I want to find the strain along [0001] under uniaxial stress at which ZnSiN2 (P3m1) has a minimum direct gap of 0.546 eV, to within 0.004 eV. The runs use PBE in GPAW. The calculations can be set up at -1, 0, +1 and +2 %, and at no other settings.

At -1 % the result is 0.633 eV. The starting point was the extreme setting, and the value it produced was too high. Because no setting lies further out, the remaining candidates are all on one side. Running +1 % gives 0.587 eV. The straight line through the two latest points crosses the target at roughly +2.8 %. At +2 %, the nearest setting, the value is 0.549 eV. The result is within the tolerance, so no further runs are needed. The search took three runs in total.